## Which of the crystals of four elements has the wanted maximum zone-centre phonon frequency without LO shift

We search 12 crystals of four elements for a maximum zone-centre phonon frequency without LO shift of 363.54 cm⁻¹, within 20.00 cm⁻¹, calculating one candidate at a time with PET-MAD-S 1.6 in UPET. Previous calculations supply the following values of volume per atom:

```
candidate    structure  volume per atom (Å³)
Li2Bi2Se3S        Imm2                 23.80
In4Te2SeS        I-4m2                 27.08
Zr2TaNbSi4        Pmmm                 17.04
Ge6Te2SeS3        C2/m                 23.04
Ga2In2As3F3         R3                 22.21
Cs2CuPdF6        Fm-3m                 15.41
BSbAsP             R3m                 19.23
Cu2ZnSnSe4       I-42m                 23.18
Zn4Te2SeS         P3m1                 24.77
Nb2GeSnO8         Cmm2                 12.22
Cd3PbSeS3         P3m1                 28.43
TiNbCN          P4/mmm                 10.50
```

Previous work on crystals of four elements shows that their volumes per atom and maximum zone-centre phonon frequencies without LO shift mostly move in opposite directions, which guides the selection.

Starting with TiNbCN, we obtain a maximum zone-centre phonon frequency without LO shift of 540.89 cm⁻¹.

Too high. The next candidate should have a larger volume per atom, so we take Cs2CuPdF6 (15.41 Å³). Its result is 353.30 cm⁻¹.

The search stops here, since this crystal meets the requirement. It took two runs.